# Finding the volume per atom that gives BN (zinc blende) a chosen pressure

For BN (zinc blende), the aim is a pressure of -9.4 GPa, within 0.1 GPa. The volume per atom is varied, and each setting is calculated with HSE06 in the unnamed plane-wave code. The accessible settings are limited to 5.64, 5.815, 5.825, 5.875, 5.879, 5.953, 5.959, 5.989 and 6.163 Å³.

The initial run is made at 5.825 Å³ and gives -0.8 GPa. The value so far is too high. It is known that a smaller volume means a higher pressure. The next run therefore uses 5.875 Å³, which gives -4.3 GPa. Drawing a straight line through the two latest points places the target near 5.948 Å³. The run is made at 5.953 Å³, the nearest available setting, and gives -9.2 GPa. Fitting a straight line through the last two runs suggests about 5.956 Å³. At 5.959 Å³, the nearest available setting, the value is -9.5 GPa. The target of -9.4 GPa is thus met within the tolerance. The search ends after four runs.